We sought the share of Ge replaced by Si at which ZnGeN2 (P2_1/c) had a lattice parameter b of 6.340 Å, within 0.009 Å, and answered the question with r2SCAN in the unnamed code. Calculations could be performed at 0, 25, 50, 75 and 100 %, and at these settings alone.

Starting at 50 %, the calculation gave 6.293 Å. The value was too low. Since one run alone did not indicate the direction, a second one followed at 75 %, giving 6.253 Å.

A linear estimate from the last two runs placed the target near 21 %. The run was made at the nearest available setting, 25 %, and gave 6.339 Å. The result was therefore close enough to the target of 6.340 Å, and no further runs were made.

The runs described above are listed in the table below in the order in which they were carried out.

```
share replaced (%)  b (Å)
50                  6.293
75                  6.253
25                  6.339
```